The task: among 12 crystals of space group P3m1, find one with a density of 6.0 g/cm³, give or take 0.3 g/cm³. Each candidate is calculated separately with PBEsol, using VASP 6.6.1.

We already know the mean atomic mass of every candidate, as listed below.

| candidate | mean atomic mass (u) |
|---|---|
| In4Au3Sn2 | 143.1 |
| Ni2Ir3RuSi3 | 97.7 |
| Zr2HfPb3Se9 | 112.9 |
| Ga7InP8 | 53.2 |
| HfSnSO | 86.3 |
| TiAl3Co | 37.5 |
| Ag9Au5 | 139.7 |
| GaInBP3 | 48.0 |
| Al2CuPt | 78.1 |
| Al2InBP4 | 37.9 |
| Al4SbAs2P | 51.3 |
| Ga4B2Sb3As3 | 74.2 |

Earlier results for crystals of space group P3m1 show that those with a higher mean atomic mass mostly have a higher density. We use this to guide the choice.

First up is Ni2Ir3RuSi3, with a result of 11.5 g/cm³. Since the result exceeds the target, the next candidate has a lower mean atomic mass. This is Al2InBP4 (37.9 u), which gives 3.3 g/cm³. Drawing a straight line through the last two points, we expect the target near a mean atomic mass of 57.6 u. The closest candidate left is Ga7InP8, at 53.2 u. Its result is 4.3 g/cm³. A straight line through the last two results puts the target at a mean atomic mass of about 79.2 u. Of the remaining candidates, Al2CuPt comes nearest (78.1 u), and it gives 9.0 g/cm³. That's above the target. Next is Ga4B2Sb3As3, whose mean atomic mass is lower at 74.2 u, and it gives 5.5 g/cm³. The search ends without finding a suitable crystal. By our rule and the values computed so far, the mean atomic mass should lie between 74.2 u and 78.1 u, yet none of the remaining candidates falls there. The closest result was for Ga4B2Sb3As3, which gave 5.5 g/cm³.